At which biaxial strain in the (0001) plane does the density of VMoN2 (P-3m1) reach 7.598 g/cm³, within 0.040 g/cm³? I answered this with WC calculations in Quantum ESPRESSO. Runs are possible at -3, -1.5, 0, +1.5 and +3 % and at no other settings.

Starting at 0 %, I get 7.925 g/cm³. The result so far is too high. Since stretching a crystal usually lowers its density, I moved to +1.5 %, which gives 7.748 g/cm³. The linear estimate from the last two points is about +2.8 %. I ran the closest available setting, +3 %, and got 7.577 g/cm³. This lies within the tolerance, which ends the search after three runs.

For reference, I have collected all of these runs below in the order I ran them.

| strain (%) | density (g/cm³) |
|---|---|
| 0 | 7.925 |
| 1.5 | 7.748 |
| 3 | 7.577 |